### Finding the biaxial strain in the (001) plane that gives Se (Pm-3m) a chosen mean nearest-neighbour distance

For Se (Pm-3m), the biaxial strain in the (001) plane is varied until the mean nearest-neighbour distance reaches 2.7355 Å within 0.0030 Å, with each run calculated by PBEsol in VASP 6.6.1. The choice is limited to 0, +1.2, +2.4 and +3.6 %, because runs were possible only at these settings.

At 0 %, the first calculation gives 2.7857 Å. With the first run at the limit of the range and its value too high, only the settings on the far side were left to try. +2.4 % came next and gave 2.7544 Å.

A linear estimate from the last two runs puts the target at about +3.8 %, so the next run is at +3.6 %, the nearest setting available. It gives 2.7356 Å. The result lies close enough to 2.7355 Å to count as a match, and the search stopped here.